# Finding the biaxial strain in the (100) plane that gives NbMnS4 (Amm2) a chosen density

The question is which biaxial strain in the (100) plane brings the density of NbMnS4 (Amm2) to 4.162 g/cm³, within 0.009 g/cm³. Runs with rev-vdW-DF2 in VASP are used to find it. Only the settings 0, +0.8, +1.6 and +2.4 % are accessible in the calculations.

A first calculation is made at +0.8 %. It yields 4.190 g/cm³.

The last result was too high. The correction follows from the fact that stretching a crystal usually lowers its density. The next run was made at +2.4 %. This gave 4.095 g/cm³.

A linear estimate puts the target at roughly +1.27 %. The nearest setting, +1.6 %, gives 4.143 g/cm³.

The target of 4.162 g/cm³ lies between the results for +0.8 % and +1.6 %. These two settings are neighbours among those available. Neither result lies within the tolerance. The closer of the two is +1.6 %, with 4.143 g/cm³. A straight line between the two results reaches the target at about +1.28 %.